Among 10 crystals that contain palladium, we seek one with a band gap of 3.9 eV, allowing a deviation of 0.1 eV. Each candidate is calculated separately with HSE06@PBE, using GPAW. The crystal structures used here had already been relaxed with PBEsol before these calculations were run. For every candidate, the mean atomic mass is known in advance and is listed in the following table.

| candidate | structure | mean atomic mass (u) |
|---|---|---|
| MgPdF6 | R-3 | 30.59 |
| K2PdC2 | P-3m1 | 41.73 |
| Ca4PdSe6 | R-3c | 67.32 |
| K2PdF6 | Fm-3m | 33.18 |
| CsKPdF6 | F-43m | 43.60 |
| ZnPdF6 | R-3 | 35.72 |
| CaPdF6 | R-3 | 32.56 |
| CsRbPdCl6 | F-43m | 59.72 |
| Ba2PdH6 | Cmce | 43.01 |
| Rb4PdPtCl8 | I4/mmm | 66.21 |

In earlier results for crystals that contain palladium, a smaller band gap mostly appears together with a higher mean atomic mass, and the search used this relation to decide which candidates to calculate.

A first calculation, for K2PdF6, returns 4.4 eV. That result is too high, so the next candidate is a crystal with a higher mean atomic mass: ZnPdF6, whose mean atomic mass is 35.72 u. It gives 3.8 eV. That result matches the target of 3.9 eV, so this crystal is the one that was sought.